We looked for a formation energy of -2.426 eV/atom, within 0.090 eV/atom, among 12 crystals of four elements. One candidate at a time was calculated with PBE in VASP 6.6.1.

The following table reports, for each candidate, the mean nearest-neighbour distance obtained in earlier calculations.

| candidate | structure | mean nearest-neighbour distance (Å) |
|---|---|---|
| GaAuSeS | I2_12_12_1 | 2.411 |
| Al4Sb2AsP | Fmm2 | 2.495 |
| Ba2Sn2N3F3 | Cm | 2.277 |
| Cs2AuBiI6 | P4/mmm | 3.247 |
| AlIn2SbN2 | I-4m2 | 2.232 |
| ZrHfGe2O6 | Amm2 | 1.960 |
| Nb3SiC2N2 | P-6m2 | 2.140 |
| CaLiAlCu | F-43m | 2.903 |
| CaOsTeO2 | P4/mmm | 2.328 |
| Ca2VFeO6 | P4/mmm | 2.026 |
| Cd2CuSnO4 | P4mm | 2.130 |
| Sr3GaPO7 | P6_3mc | 1.840 |

The search is guided by a trend seen in earlier results for crystals of four elements. In these, a larger mean nearest-neighbour distance is mostly accompanied by a higher formation energy. We started with Cs2AuBiI6, which gave -0.877 eV/atom. The last result exceeded the target. We therefore moved to a smaller mean nearest-neighbour distance and calculated Al4Sb2AsP (2.495 Å), obtaining -0.327 eV/atom. Contrary to the rule of thumb, Al4Sb2AsP moved the result away from the target. Factors other than the mean nearest-neighbour distance must also play a part. Since the value was above the target, we chose a crystal with a smaller mean nearest-neighbour distance. The choice was Sr3GaPO7, at 1.840 Å, which gave -2.562 eV/atom. A linear estimate based on the last two results points to a mean nearest-neighbour distance of about 1.880 Å. The next candidate was therefore ZrHfGe2O6, at 1.960 Å, which gave -2.392 eV/atom. It is therefore the crystal that was looked for. The search required four runs.